Protocol: finding a chosen electron affinity within a set of films that contain caesium

This experiment searches 9 films that contain caesium for an electron affinity of 1.4 eV, allowing 0.1 eV either way. Each candidate is calculated separately with PBEsol, using VASP. The table below summarises the band gap for each candidate, taken from earlier calculations.

\begin{tabular}{lrrr}
\hline
candidate & crystal structure & film & band gap (eV) \\
\hline
Cs2Te(001) & Pnma & 22.8 Å & 1.761 \\
CsInO2(11-20) & P6\_3/mmc & 8.5 Å & 1.611 \\
CsCNO(010) & Pnma & 9.6 Å & 4.397 \\
CsCl(110) & CsCl type & 14.4 Å & 4.489 \\
CsTl2I3(110) & – & 10 Å, Tl at the surface & 1.808 \\
CsK3Tl2Br6(11-20) & – & 7 Å, Tl at the surface & 3.371 \\
CsF(110) & rock salt & 8.5 Å & 4.427 \\
Cs2RbKS6(010) & Cm & 15.3 Å & 1.394 \\
Cs5Br4Cl(100) & I4/m & 22.6 Å & 4.068 \\
\hline
\end{tabular}

A guide for the search comes from earlier results for films that contain caesium. Within this group, a larger band gap mostly goes with a smaller electron affinity.

1. Starting with CsCl(110), the calculated electron affinity is 1.0 eV.
2. Since the value is too low, the next crystal should have a smaller band gap. The choice is Cs5Br4Cl(100), at 4.068 eV, and it yields 1.4 eV.

The deviation is within the tolerance. The crystal sought has therefore been found after two runs.